The question was which of these 9 films with (11-20) faces has an ionisation energy of 5.0 eV, give or take 0.1 eV. I ran the candidates one by one with PBE in GPAW. All crystal structures come from an earlier relaxation with PBEsol.

From earlier calculations, the candidates have the following band gaps.

```
candidate          crystal structure    film  band gap (eV)
AlIn2As3(11-20)                 P3m1   8.4 Å            1.2
MgBeO2(11-20)                   P3m1  10.5 Å            3.5
InAuTe2(11-20)                   R3m   6.8 Å            0.3
Hg2TeSe(11-20)                   R3m   6.7 Å            0.7
ScTlSe2(11-20)                  R-3m   5.9 Å            0.5
Zn2CdHgS4(11-20)                P3m1   7.9 Å            1.8
BeGeAs2(11-20)                  P3m1   3.8 Å            1.5
BeCdSeS(11-20)                   R3m   5.8 Å            2.3
Ga2InBiSb2(11-20)               P3m1   8.9 Å            0.5
```

I chose by band gap. In earlier results for films with (11-20) faces, crystals with a larger band gap mostly have a higher ionisation energy.

The first candidate was MgBeO2(11-20). Its ionisation energy came out at 5.2 eV.

That is too high, so I picked a crystal with a smaller band gap: BeCdSeS(11-20), at 2.3 eV. It gave 6.0 eV.

That didn't follow the rule. The result for BeCdSeS(11-20) moved away from the target, so more than band gap matters here. I kept going. We need a lower result, which points to a smaller band gap. Hg2TeSe(11-20), with 0.7 eV, gives 5.0 eV.

This one fits, so I stopped here.